The aim is a mean nearest-neighbour distance of 2.53 Å for Zn2TeS (P3m1), with a tolerance of 0.01 Å. The required share of Zn replaced by Hg is located by a series of PBEsol calculations in GPAW 26.7.0. The settings considered here are restricted to 0, 25, 50, 75 and 100 %.

At 25 %, a value of 2.43 Å is obtained. Since the value is too low and the direction of change is not yet known, a second calculation is carried out at 0 %, yielding 2.40 Å.

The change moved the value away from the target. A run on the opposite side, at 50 %, yields 2.45 Å. Although the value moved toward the target, it did not reach it, and the search is continued at 75 %, which gives 2.53 Å. The target is thus reached within the tolerance, and the search was completed after four runs.

All runs described above are listed in the table below in the order in which they were performed.

```
share replaced (%)  mean nearest-neighbour distance (Å)
25                                                 2.43
0                                                  2.40
50                                                 2.45
75                                                 2.53
```